Biaxial strain in the (100) plane required for a target minimum direct gap in W2Mo2TeSe7 (Cm)

At which biaxial strain in the (100) plane does W2Mo2TeSe7 (Cm) have a minimum direct gap of 1.147 eV, within 0.010 eV? This is determined with optB88-vdW calculations in SIESTA 5.4.2. All structures had been relaxed with r2SCAN+rVV10 before these calculations. The available settings are limited to -0.75, 0, +0.75 and +1.5 %. No other values can be run.

The first run, at 0 %, gives 1.187 eV. The result exceeds the target. A second run at −0.75 %, to find the direction, gives 1.222 eV. A linear estimate from the last two runs puts the target at about +0.86 %. The run at +0.75 %, the closest setting, gives 1.113 eV. Look at 0 % and +0.75 %. No other setting lies between them. The target of 1.147 eV falls between their results. But both results miss the tolerance. So the search ends with +0.75 % as the closest, at 1.113 eV. Drawing a straight line between the two results gives about +0.41 %.

All runs are collected in the following table in the order of execution.

| strain (%) | minimum direct gap (eV) |
|---|---|
| 0 | 1.187 |
| −0.75 | 1.222 |
| 0.75 | 1.113 |